**How a crystal with a target bulk modulus is picked out from crystals of three elements**

Among 14 crystals of three elements, the one with a bulk modulus of 67.6 GPa is to be found, to within 8.0 GPa. The candidates are calculated one at a time in UPET 0.3.1 with PET-OMat-S.

From earlier calculations, the volume per atom is already available for every candidate. These values are shown below.

| candidate | structure | volume per atom (Å³) |
|---|---|---|
| HfTiSi | P4/nmm | 17.3 |
| Si4GeSn5 | R3m | 28.2 |
| Nb2CrSi6 | C222 | 13.9 |
| LaVMo2 | P2/m | 20.1 |
| MgCd4O5 | I-4m2 | 16.0 |
| NiPtRu2 | C2/m | 13.6 |
| Ga3In2P5 | R3m | 23.1 |
| TaNbS8 | P422 | 18.6 |
| Ta3ZnGa | Cmmm | 16.7 |
| Co6WMo | P4/mmm | 11.5 |
| In4AuSb5 | R3m | 35.0 |
| Ca3AsBr3 | Pm-3m | 30.3 |
| La4C2N5 | C2/m | 14.6 |
| Hf4CoIr7 | C2/m | 16.4 |

Earlier results for crystals of three elements show that those with a larger volume per atom mostly have a lower bulk modulus. This is used to guide the choice of the next candidate. To begin with, the bulk modulus of Co6WMo is calculated. It is 247.2 GPa. The result lies above the target. For this reason Si4GeSn5 is taken next, as its volume per atom is larger (28.2 Å³). A value of 46.9 GPa is obtained. The value is too low. The next candidate is therefore Ga3In2P5, whose volume per atom of 23.1 Å³ is smaller, and 66.4 GPa is found for it. This crystal is therefore the one that was looked for, and the search is complete.